### Search over pressure for the volume per atom of Mg3ZnO4 (P4/mmm)

Mg3ZnO4 (P4/mmm): the pressure that gives a volume per atom of 9.569 Å³ within 0.030 Å³ is sought. Each run uses PBE in SIESTA 5.4.2. Runs are possible only at 0, 2.5, 5 and 10 GPa.

First run at 2.5 GPa gives 9.719 Å³. Current result: too high. Because pressure lowers the volume per atom, 5 GPa is the setting to try next. The run gives 9.560 Å³. Close enough to the target of 9.569 Å³. Search finished.